The goal is a crystal with a Young's modulus of 25.9 GPa, within 2.0 GPa, from a pool of 11 crystals of space group Cm that contain sulfur. Calculations with PBEsol, run in the unnamed plane-wave code, check the candidates one by one. Each candidate's volume per atom has been calculated before. The values are as follows.

| candidate | volume per atom (Å³) |
|---|---|
| K4Se5S | 29.023 |
| ZnCd3HgS5 | 23.610 |
| Hg2SeS | 27.063 |
| Cd2SeS | 26.355 |
| CaCu2SiSeS3 | 19.876 |
| Ga3InTe2S4 | 26.659 |
| CaMg2ZnCd2S6 | 23.826 |
| CdCu2SiSeS3 | 19.406 |
| ZnCd3Te2SeS | 28.509 |
| Zn2SeS | 20.721 |
| ZnHg3Te2S2 | 27.904 |

Among crystals of space group Cm that contain sulfur, a larger volume per atom has mostly gone with a lower Young's modulus in earlier results, and the search uses this to pick candidates. The first candidate is CdCu2SiSeS3, with a Young's modulus of 78.6 GPa. Since the result is too high, the search turns to K4Se5S, whose volume per atom is larger at 29.023 Å³. Its result is 26.3 GPa. The value lies within the tolerance, which makes this crystal the answer to the search.